Bulk modulus of crystals that contain cadmium: selection of a candidate

The aim is to find which of 10 crystals that contain cadmium has a bulk modulus of 143.57 GPa, within 4.00 GPa. The bulk modulus is calculated for one candidate at a time with PET-OMat-S in UPET.

Earlier calculations provide the mean nearest-neighbour distance for all candidates, as listed below.

<table>
<tr><th>candidate</th><th>structure</th><th>mean nearest-neighbour distance (Å)</th></tr>
<tr><td>Mg2ZnCdO4</td><td>R-3m</td><td>2.177</td></tr>
<tr><td>Zn3Cd3TeS5</td><td>P3m1</td><td>2.454</td></tr>
<tr><td>MnZnCdSe3</td><td>Imm2</td><td>2.547</td></tr>
<tr><td>Cd2Co3Ni3N2</td><td>P-4m2</td><td>2.087</td></tr>
<tr><td>Zn3Cd3TeSe3S2</td><td>Cm</td><td>2.510</td></tr>
<tr><td>Cd3TeSeS</td><td>P3m1</td><td>2.659</td></tr>
<tr><td>Mg2Cd2TeSe3</td><td>C2</td><td>2.648</td></tr>
<tr><td>CdFe6Si</td><td>R-3m</td><td>2.402</td></tr>
<tr><td>Cd5HgSe4S2</td><td>P3m1</td><td>2.637</td></tr>
<tr><td>Cd3Cu7Ag2</td><td>P-4m2</td><td>2.713</td></tr>
</table>

For crystals that contain cadmium, earlier results indicate that the bulk modulus is mostly lower when the mean nearest-neighbour distance is larger. This rule guided the next choice. The search begins with Cd2Co3Ni3N2, which gives 181.51 GPa. Too high a value calls for a larger mean nearest-neighbour distance. The next candidate, Mg2ZnCdO4 with 2.177 Å, gives 146.28 GPa. The search ends here, as this crystal fits the target. In total, two runs were made.